We look for the biaxial strain in the (100) plane that gives In4Te3S3 (Cm) a volume per atom of 26.508 Å³, within 0.040 Å³, using PBE+D3(BJ) calculations in VASP. The available runs cover -3, -2, -1 and 0 % and nothing in between.

A first run at 0 % returns 27.089 Å³.

It is known that stretching a crystal usually gives it more volume. With the current value too high, the search moves to -1 % and obtains 26.752 Å³.

Drawing a straight line through the last two points puts the target near -1.7 %. The closest setting we can use is -2 %, and it yields 26.530 Å³.

This result falls inside the tolerance, and the search stops here.